### Finding the thickness of a film with (100) faces that gives Si3GeC2 (I-4m2) a chosen surface energy

Calculations with PBE, run in GPAW, can tell us at which thickness of a film with (100) faces the surface energy of Si3GeC2 (I-4m2) comes to 1.340 J/m², within a tolerance of 0.020 J/m². The calculations can only be carried out at a fixed set of settings, namely 4.9, 6.6, 8.2 and 9.8 Å.

The first run, at 6.6 Å, gives 1.167 J/m². Since the result lies below the target and one run says nothing about the trend, a second run follows at 9.8 Å. The result is 0.949 J/m².

The result went in the wrong direction, so the search switches to the other side, at 4.9 Å, which gives 1.329 J/m². The target of 1.340 J/m² has now been reached closely enough, and the search finishes after three runs.